## Picking a crystal from crystals that contain aluminium by its Young's modulus

Using r2SCAN in the unnamed code, we calculate the Young's modulus of 9 crystals that contain aluminium one by one until a value of 69.8 GPa, within 9.0 GPa, turns up. We start from the volume per atom of each candidate, known from earlier calculations:

| candidate | volume per atom (Å³) |
|---|---|
| AlGa2Cd3Bi3Te3 (Cm) | 33.6 |
| Al2Ru (Fddd) | 13.7 |
| AlP (zinc blende) | 20.6 |
| HfTi3Al2C2 (P3m1) | 14.6 |
| Ta3Al2W3 (R32) | 16.3 |
| Y2Al5In (I4/mmm) | 20.0 |
| Zr3AlN (Cmcm) | 17.5 |
| Al4Co2AgRu (I4/mmm) | 12.8 |
| LaSc2AlO6 (R3) | 12.0 |

Among crystals that contain aluminium, a larger volume per atom has mostly gone with a lower Young's modulus in earlier results, and this guides which candidate we try.

Candidate one: HfTi3Al2C2. Result: 279.9 GPa. The value is above the target. A larger volume per atom is therefore sought, and AlGa2Cd3Bi3Te3 (33.6 Å³) is calculated next, giving 50.1 GPa. The result is below the target, which points to a crystal with a smaller volume per atom. For AlP, with a volume per atom of 20.6 Å³, the value obtained is 130.0 GPa. The search ends here without a match. Going by the results so far and the rule that guided the search, the crystal we want should have a volume per atom between 20.6 Å³ and 33.6 Å³, but none of the untried candidates falls in that range. The closest result came from AlGa2Cd3Bi3Te3, at 50.1 GPa.